### A crystal of specified Young's modulus from crystals that contain bismuth

r2SCAN+D3(BJ) calculations in VASP 6.6.1, one candidate at a time, seek a Young's modulus of 56.37 GPa (within 0.90 GPa) among 9 crystals that contain bismuth.

Values of formation energy for the candidates, taken from earlier calculations:

```
candidate,formation energy (eV/atom)
SiGeBi2Te6 (P31m),-0.20
BiSbS3 (R3m),-0.38
Bi2Te2S (R-3m),-0.36
GeBiTe3 (P-31m),-0.19
BiSbSe2S (P2/m),-0.38
BiSbTe3 (R3m),-0.20
Bi2O3 (Fd-3m),-1.31
SiBiTe3 (P-31m),-0.22
BiSbSe3 (R3m),-0.35
```

In earlier results for crystals that contain bismuth, the Young's modulus is mostly lower where the formation energy is higher. Candidates are chosen accordingly. The first candidate is SiGeBi2Te6, with a Young's modulus of 32.06 GPa. Too low. Next is Bi2O3, whose formation energy is lower at −1.31 eV/atom, giving 55.78 GPa. This crystal meets the target 56.37 GPa within the tolerance and ends the search after two runs.